# InNiAg (P3m1): finding the strain along [1-100] under uniaxial stress that gives a chosen uniaxial stress

Which strain along [1-100] under uniaxial stress brings the uniaxial stress of InNiAg (P3m1) to −1.25 GPa, within 0.08 GPa? Calculations with PBEsol, carried out in VASP, settle this. Only the settings -2, -1, +1 and +2 % can be computed.

A first calculation at −1 % gives −0.61 GPa. The current value is too high. Since more stretching needs more tensile stress, the setting should move accordingly. The next run uses −2 %. Its value is −1.29 GPa. With this result the target is met within the tolerance. In total the search took two runs.